### Maximum zone-centre phonon frequency without LO shift among crystals that contain cadmium

Goal: a maximum zone-centre phonon frequency without LO shift of 425 cm⁻¹, within 8 cm⁻¹. Candidates: 11 crystals that contain cadmium. Method: PET-OMAD-S in UPET, one candidate per run. The bulk modulus of every candidate is known from earlier calculations. Here they are.

```
candidate,structure,bulk modulus (GPa)
Zn7CdTe8,R3m,47
CdO,wurtzite,102
Cd4Hg2Se5S,P3m1,52
Sr2InTlCd4,R-3m,36
Zn2CdS3,I-4m2,70
MgCdAsCl,P-6m2,49
Mg2CdBiCl3,P4/mmm,41
Zn3CdS4,Cm,71
CaCd2BiAs,P3m1,42
CdSnTeSe,P3m1,33
CdPb2Te3,P-3m1,43
```

We choose by bulk modulus. For crystals that contain cadmium, a higher bulk modulus has mostly gone with a higher maximum zone-centre phonon frequency without LO shift.

First candidate: Sr2InTlCd4. Result: 137 cm⁻¹. That is too low. So a crystal with a higher bulk modulus is next: CdO, with 102 GPa. It gives 419 cm⁻¹. This is the crystal we were looking for.